We need the pressure that brings the lattice parameter a of Zn (hcp) to 2.5875 Å, within 0.0030 Å. Runs are made with PBEsol in Quantum ESPRESSO. The calculations cover 0, 2, 4, 6 and 8 GPa. No other settings are available.

Run 1 at 0 GPa gives 2.6056 Å. The value so far is too high. Since pressure usually shortens the lattice parameters, the next setting is 2 GPa. It gives 2.5924 Å.

Moving the right way, but not yet there. Next run: 4 GPa. It gives 2.5799 Å. The target 2.5875 Å sits between the results for 2 GPa and 4 GPa. These settings are neighbours, and no setting lies between them. Neither result is within the tolerance. Best result: 2.5924 Å, from 2 GPa. Estimated crossing point on a straight line: about 2.8 GPa.

Run log, in chronological order:

| pressure (GPa) | a (Å) |
|---|---|
| 0 | 2.6056 |
| 2 | 2.5924 |
| 4 | 2.5799 |